# Determination of the share of Se replaced by S at which CuSe2 (Pnnm) attains a prescribed lattice parameter a

The task is to find the share of Se replaced by S at which the lattice parameter a of CuSe2 (Pnnm) reaches 5.0289 Å, within 0.0040 Å. This is answered by calculations with PBEsol in SIESTA. Only the settings 0, 6.25, 12.5 and 25 % are available for the runs.

The initial calculation at 25 % yields 4.9715 Å. The first run, at the extreme setting, gave a value that was too low, which leaves only one direction open. The run at 12.5 % comes next and yields 4.9995 Å. The result moved toward the target without reaching it, so 6.25 %, further on, is tried next. The result is 5.0301 Å. The result agrees with the target of 5.0289 Å within the tolerance, so the search is complete after three runs.